**Searching among crystals that contain gold for a target maximum atomic spin moment**

The question here is which of 11 crystals that contain gold has a maximum atomic spin moment of 3.9 μB, within 0.1 μB. The maximum atomic spin moment is calculated for one candidate at a time with PBE in FLEUR MaX-R8.1. From earlier calculations, the density of states near the Fermi level is available for every candidate. These values appear in the table that follows.

| candidate | structure | DOS within 0.2 eV of the Fermi level (states/eV per atom) |
|---|---|---|
| Fe2Co3Au3 | Pmmm | 0.83 |
| MnAuSi | half-Heusler | 0.21 |
| CoCuAuPt | Pmm2 | 0.91 |
| Fe2CoAu | Pmmm | 0.74 |
| MnAl4Au | I422 | 0.41 |
| Au7Mo | Im-3m | 0.44 |
| Ni2AuIr | Pmmm | 1.51 |
| CoAgAu2 | Pmm2 | 1.00 |
| Co2Au3 | R-3m | 1.11 |
| MnAlAu2 | Heusler | 0.41 |
| TiAu | Pmma | 0.87 |

As earlier results for crystals that contain gold show, those with a higher density of states near the Fermi level tend to have a smaller maximum atomic spin moment, which serves as a guide in choosing candidates. The first candidate is MnAl4Au, with a maximum atomic spin moment of 2.1 μB. The result is too low, so the next candidate should have a lower density of states near the Fermi level: MnAuSi, at 0.21 states/eV per atom, which gives 3.9 μB. Here the tolerance is met, and this crystal is the one that was looked for.